On finding a specified formation energy among crystals that contain magnesium

One of 9 crystals that contain magnesium is to be identified whose formation energy comes to -1.482 eV/atom, within 0.100 eV/atom. The candidates are calculated in turn with PBE+D3 in SIESTA.

For each candidate, the table below gives the volume per atom obtained in previous calculations.

| candidate | structure | volume per atom (Å³) |
|---|---|---|
| Mg3ZnSe4 | Cm | 25.7 |
| Mg4TeS3 | Pm | 25.2 |
| MgHgTeSe | R3m | 30.2 |
| Mg3CdF8 | Pm-3m | 11.3 |
| Mg2SiSnP4 | I-4 | 23.1 |
| MgZnNF | P-6m2 | 12.2 |
| MgZnAl4O8 | F-43m | 9.7 |
| MgZnSiGeO6 | R3 | 9.6 |
| MgZn2CdTe4 | P-4m2 | 31.0 |

In earlier results for crystals that contain magnesium, the volume per atom and the formation energy mostly rise together, a larger volume per atom corresponding to a higher formation energy. This trend directs the search.

For MgZn2CdTe4, the first candidate, the calculation gives -0.425 eV/atom.

Being above the target, the result points to a crystal with a smaller volume per atom. For Mg4TeS3, with 25.2 Å³, the calculation gives -1.343 eV/atom.

By a linear estimate, the target corresponds to a volume per atom of about 24.3 Å³. The candidate nearest to this, Mg2SiSnP4 at 23.1 Å³, yields -0.410 eV/atom.

The rule of thumb fails for Mg2SiSnP4, whose result moved away from the target. Factors other than the volume per atom evidently contribute, and further candidates are examined. Since the value is too high, the search moves to a smaller volume per atom and takes MgZnNF (12.2 Å³), which yields -1.421 eV/atom.

The crystal thus meets the target of -1.482 eV/atom, and no further candidate is examined.